Calculations with PBE0 in VASP are used to find, among 12 crystals of three elements, one whose band gap is 3.754 eV within 0.200 eV. Candidates are taken one at a time. The structures used had previously been relaxed with r2SCAN. Known values of mean atomic mass for the candidates are as follows.

```
candidate  structure  mean atomic mass (u)
CuScO2          R-3m                  35.1
PbTiO3          Amm2                  60.6
Na3CrF6        P-31c                  23.5
Hf3TiO8        P-4m2                  59.3
AlIn5Sb6          Cm                 111.0
In3As2P         Imm2                  87.5
HfTi3O8        I-42m                  37.5
Pb3Te2S       I4/mmm                 151.5
In3BN4          R-3m                  51.4
CdHg4S5         Imm2                 107.5
MgSiO3          C2/c                  20.1
Mg2ZnO3        P-3m1                  27.0
```

The choice is guided by earlier results for crystals of three elements: within that group, those with a higher mean atomic mass mostly show a smaller band gap. The first calculation, for Na3CrF6, yields 6.857 eV. This is too high, so the next candidate has a higher mean atomic mass: In3As2P, with 87.5 u. It gives 1.320 eV. On a straight line through the two latest results, the target corresponds to a mean atomic mass of about 59.4 u. Among the remaining candidates Hf3TiO8 is nearest, with 59.3 u. Its value is 4.553 eV. A straight line through the last two results puts the target at a mean atomic mass of about 66.3 u. Of the candidates left, PbTiO3 comes closest (60.6 u), and it gives 3.845 eV. The crystal sought has therefore been found, after four runs.